Calculations with SevenNet-l3i5 in SevenNet 0.13.0 serve to determine the biaxial strain in the (001) plane at which AlFe3Ni3Sb (Amm2) reaches a volume per atom of 12.732 Å³, within 0.020 Å³. Calculations can be carried out only at the following settings: -1.5, -0.75, 0, +0.75 and +1.5 %.

The first run, at 0 %, gives 12.567 Å³.
At this stage the value is too low. Given that stretching a crystal usually gives it more volume, +1.5 % is the setting to try next, and it gives 12.746 Å³.
This meets the target of 12.732 Å³ within the tolerance, and no further runs are needed after two runs.
Between the runs, interpolation puts the point of exactly 12.732 Å³ at about +1.383 %.